Identifying a candidate with the required band gap among crystals that contain tin

Using VASP 6.6.1 with HSE06, the band gap is calculated for candidates from 11 crystals that contain tin, one at a time, until one reaches 5.2 eV within 0.2 eV. Note on method: the structures were relaxed with PBEsol ahead of, and independently of, the calculations reported here. For each candidate, the mean atomic mass is available in advance, as follows.

```
candidate             mean atomic mass (u)
SnSb2O6 (R3)                         50.91
CaTi2SnO6 (Pmm2)                     35.05
Cs2SnPbBr3Cl3 (Cmmm)                 93.78
Si2Sn (Cm)                           58.29
YAuSn (half-Heusler)                134.86
Mg2SiSnO6 (R3)                       29.14
HfSn3O8 (Cmmm)                       55.22
Ti3SnO8 (P3m1)                       32.53
Ge3SnO8 (Pmmm)                       38.72
ZrHfSn2O6 (P4/mmm)                   60.31
ZrSnPb2O6 (I4mm)                     72.03
```

The choice is guided by earlier results for crystals that contain tin, in which a higher mean atomic mass usually accompanies a smaller band gap. The first candidate is HfSn3O8, whose band gap comes out at 3.6 eV. The value falls short of the target, so the next candidate should have a lower mean atomic mass. Ti3SnO8, at 32.53 u, gives 5.1 eV. This crystal is therefore the one being looked for.